ZrHf3O8 (I-42m): adjusting the share of Hf replaced by Ti to set the density

The task is to find the share of Hf replaced by Ti that gives ZrHf3O8 (I-42m) a density of 9.1 g/cm³ within 0.2 g/cm³. Each run is a MACE-MPA-0 calculation in MACE 0.3.16. The set of possible settings is fixed: 0, 33.3, 66.7 and 100 %.

At 66.7 %, the first calculation gives 6.2 g/cm³.

The value is below the target. With a single point the direction is unknown, so I tried 100 % next, which gives 4.6 g/cm³.

A linear estimate from the last two points puts the target near 6 %. The closest setting that can be run is 0 %, and it gives 9.2 g/cm³.

With this result inside the tolerance, the search is complete after three runs.